We searched 11 crystals of three elements for one with a maximum zone-centre phonon frequency without LO shift of 241 cm⁻¹ (within 20 cm⁻¹). Candidates were calculated one after another with SevenNet-l3i5 in SevenNet. Each candidate's volume per atom had been calculated earlier. These values are given below.

```
candidate	volume per atom (Å³)
CoNiW2 (Pmmm)	13.112
Zr5TiN6 (P-3m1)	11.846
Hg5Te4Se (I-4m2)	35.683
Zn2Al2O5 (P6_3/mmc)	10.571
MgZn3Se4 (R-3m)	19.803
Hf2CO (R-3m)	12.501
Li2HfTa (Pmm2)	18.848
Cu3SeO2 (P-6m2)	13.833
TaV3O8 (Cmmm)	10.930
ZrRuN (P4/nmm)	14.477
SrMg2F6 (P-3m1)	12.496
```

Earlier results had shown that, for crystals of three elements, the volume per atom and maximum zone-centre phonon frequency without LO shift mostly move in opposite directions, a larger volume per atom going with a lower maximum zone-centre phonon frequency without LO shift. This informed the choice. First calculated was Hf2CO, with a maximum zone-centre phonon frequency without LO shift of 620 cm⁻¹. This was too high, so a crystal with a larger volume per atom came next: MgZn3Se4, whose volume per atom is 19.803 Å³. It gave 241 cm⁻¹. This was the crystal we were looking for, so the search ended after two runs.